We sought the biaxial strain in the (100) plane at which the density of Si2GeO6 (C222) reaches 2.773 g/cm³ to within 0.006 g/cm³, using rigid-ion Morse calculations in LAMMPS. Runs are available at 0, +1.2, +2.4 and +3.6 % and at no other settings.

The search started at 0 %, where the value obtained was 2.786 g/cm³. The next setting, +2.4 %, was selected on physical grounds: the value so far was too high, and stretching a crystal usually lowers its density. This run gave 2.722 g/cm³. The results at 0 % and +2.4 % bracket the target. A run at the intermediate setting +1.2 % yielded 2.754 g/cm³. No setting met the tolerance. The target of 2.773 g/cm³ lies between the results for 0 % and +1.2 %, which are neighbouring settings, but neither result is close enough. The nearer of the two is 0 %, with 2.786 g/cm³, and linear interpolation between them places the target at about +0.5 %.